We seek the biaxial strain in the (0001) plane at which GaInP2 (P3m1) has a minimum direct gap of 1.132 eV. A deviation of 0.030 eV is accepted. The minimum direct gap is calculated with HSE06, using VASP. Calculations are available only at the following settings: -3, -1.5, 0, +1.5 and +3 %.

A first calculation at 0 % yields 1.336 eV. The value is too high, but one run gives no direction. A further run at -3 % is needed. It yields 1.586 eV. Drawing a straight line through the last two points, we expect the target near +2.4 %. The run at +3 %, the nearest setting, gives 0.978 eV. A linear estimate from the last two results points to about +1.5 %. We take the closest setting, +1.5 %, and obtain 1.135 eV. The target of 1.132 eV is thus met. The search required four runs.

The table gives every run from the steps above. Rows follow the order of calculation.

```
strain (%)  minimum direct gap (eV)
0                             1.336
-3                            1.586
3                             0.978
1.5                           1.135
```